We want to find the biaxial strain in the (001) plane at which RuSi (CsCl type) has a volume per atom of 12.63 Å³, to within 0.03 Å³. The calculations use AM05 in SIESTA 5.4.2. In this set of calculations, runs are possible at -1.6, -0.8, 0, +0.8 and +1.6 % and nowhere in between.

A first run at 0 % comes out at 12.33 Å³. The current value is too low. From physics, stretching a crystal usually gives it more volume, so the search moves on to +0.8 %. The result is 12.47 Å³.

Drawing a straight line through the last two results, we expect the target at about +1.71 %. At +1.6 %, the nearest setting we can use, the result is 12.62 Å³. This lands close enough to 12.63 Å³, and we stop.